Here I determine, with PBEsol calculations in the unnamed code, the biaxial strain in the (001) plane at which NbAl2Ni (I-4m2) has a maximum zone-centre phonon frequency without LO shift of 384 cm⁻¹ within 4 cm⁻¹. I could only run the calculations at -1.5, 0, +1.5 and +3 %.

The first run, at 0 %, gives 373 cm⁻¹.

This is below the target, and one run does not show which way to move. A second run at +1.5 % gives 372 cm⁻¹.

I turn to the other side with -1.5 %, as the last step went the wrong way. This gives 394 cm⁻¹.

No setting meets the tolerance. The target of 384 cm⁻¹ lies between the results for -1.5 % and 0 %, which are neighbours, but neither is close enough. The closest is -1.5 % with 394 cm⁻¹, and a straight line between the two results reaches the target at about -0.8 %.